### Screening crystals of four elements for a specified mean nearest-neighbour distance

Out of 12 crystals of four elements, the search looks for one with a mean nearest-neighbour distance of 2.5586 Å ± 0.0300 Å. Each candidate is calculated in turn with MACE-MPA-0 in MACE. For every candidate, the mean atomic mass is available in advance, as shown here.

| candidate | mean atomic mass (u) |
|---|---|
| ScAlBi2O6 (R-3) | 58.59 |
| Ti2NbMoO8 (C222) | 34.38 |
| GaTlTeSe (Fmmm) | 120.17 |
| PdPtRu2Si2 (P-6m2) | 93.30 |
| Hf2TiNbSe8 (Cmm2) | 94.13 |
| NaHf2BiO6 (Fm-3m) | 68.49 |
| SrEuAl6Ru4 (P6/mmm) | 67.15 |
| Al4BiSbAs2 (R3m) | 73.56 |
| Nb3Co3Ru5Mo (Pmm2) | 88.07 |
| Li2TaSbO6 (R3) | 41.26 |
| MgCdCoO3 (P3m1) | 40.61 |
| LuGaAg2O4 (P1) | 65.55 |

In earlier results for crystals of four elements, the mean nearest-neighbour distance was mostly larger when the mean atomic mass was higher. This tendency is used to select among the candidates.

For Ti2NbMoO8, the first crystal calculated, the mean nearest-neighbour distance is 1.9955 Å. Since the result is below target, Al4BiSbAs2 is chosen for its higher mean atomic mass of 73.56 u. It gives 2.5411 Å. After two runs, Al4BiSbAs2 is found to meet the target, with 2.5411 Å.